The in-plane stress of Cd3Te2Se (Imm2) should come to 1.1 GPa (tolerance 0.1 GPa). The biaxial strain in the (010) plane is varied, and each setting is calculated with PBEsol in GPAW. The available settings are -1.5, -0.75, +0.75 and +1.5 %, and no others can be run.

At +0.75 % the result is 0.5 GPa.

Current value too low. As more stretching needs more tensile stress, +1.5 % is the setting to try now. It gives 1.1 GPa. Target reached, and the search ends after two runs.